Which of 14 single layers has an ionisation energy of 5.42 eV, within 0.06 eV? The ionisation energy is calculated with PBEsol in VASP 6.6.1, one candidate at a time.

Each candidate's band gap is already known from past calculations. The table gathers them in one place.

| candidate | band gap (eV) |
|---|---|
| NaInI4 | 1.48 |
| CdS | 0.77 |
| Bi2Sb2Te5S | 0.61 |
| PbSO3 | 3.76 |
| BaSb2Te4 | 0.80 |
| In2PBr | 0.18 |
| Mg2Br3Cl | 3.47 |
| TiPtSe2S2 | 0.16 |
| ZrHfTiSnS8 | 0.66 |
| PbBi2Te4 | 0.98 |
| ZnCdF4 | 3.86 |
| NbS2I2 | 1.43 |
| Sb2As2Te5S | 0.37 |
| Sc2Te3 | 0.39 |

Past calculations on single layers point to a trend. A larger band gap mostly comes with a higher ionisation energy. This guides the choice of candidates. The first calculation is for CdS. It yields 5.23 eV. The result falls short. We turn to a crystal with a larger band gap: BaSb2Te4, at 0.80 eV. Its result is 5.35 eV. That is too low, so the next candidate should have a larger band gap. The choice is NbS2I2, whose band gap is 1.43 eV. It gives 5.41 eV. That result is close enough to the target of 5.42 eV. The search ends with this crystal.